The goal is a volume per atom of 24.677 Å³ for Ge2Sn2Se3S (Pm), within 0.020 Å³. The setting varied is the strain along [100] under uniaxial stress. Calculations use rev-vdW-DF2 in VASP. The available settings are limited to -2.4, -1.2, 0, +1.2 and +2.4 %.

The starting setting is 0 %. The calculated value there is 24.918 Å³. The current value is too high. It is known that stretching a crystal usually gives it more volume. The search therefore moves to -2.4 %, which gives 24.669 Å³. The result matches the target of 24.677 Å³ within the tolerance. No further runs are needed. The exact target of 24.677 Å³ corresponds to about -2.32 %, interpolated from the runs.